Locating the biaxial strain in the (0001) plane at which Li2TaNbO6 (R-3) reaches a set minimum direct gap

We want the biaxial strain in the (0001) plane at which Li2TaNbO6 (R-3) has a minimum direct gap of 2.872 eV, to within 0.020 eV. The runs use PBE in CP2K 2026.2. The crystal structures were relaxed beforehand with PBEsol, a different method from the one used here. The available settings are 0, +1.5, +3 and +4.5 %. There are no runs at any other setting.

At +1.5 %, the result is 3.021 eV.

Too high, and one run alone gives no direction. At +4.5 % the result is 2.808 eV.

A linear estimate from the last two runs gives about +3.6 %. The closest available setting is +3 %, and it gives 2.923 eV.

Between +3 % and +4.5 % there is no further setting, and the target of 2.872 eV lies between their results. Neither is close enough. The nearest is +3 % with 2.923 eV, and a straight line through the two results crosses 2.872 eV at about +3.7 %.